Which strain along [111] under uniaxial stress gives the wanted volume per atom for CaSO4 (F-43m)

I want the strain along [111] under uniaxial stress at which the volume per atom of CaSO4 (F-43m) reaches 25.85 Å³, within 0.01 Å³. I calculate it with PBE in VASP. Only -2, -1, 0, +1 and +2 % can be computed, so I stay with those.

I start at +2 %. It gives 25.89 Å³. The value so far is too high. Since stretching a crystal usually gives it more volume, I moved to +1 %, which gave 25.86 Å³. That is within the tolerance, so I stop here.